**A prescribed volume per atom for Ba2ScTaO6 (Pmm2) and the biaxial strain in the (010) plane required to reach it**

Calculations with PBEsol, performed with ABINIT, are used to establish at which biaxial strain in the (010) plane the volume per atom of Ba2ScTaO6 (Pmm2) comes to 13.614 Å³ within 0.030 Å³. The settings open to calculation are restricted to -3, -2, -1 and 0 %.

A value of 13.246 Å³ results from the first run, at -3 %. The value obtained so far is too low. Since stretching a crystal usually gives it more volume, the next run is made at -1 %, which gives 13.608 Å³. The search therefore ends at -1 %, whose value of 13.608 Å³ satisfies the target of 13.614 Å³.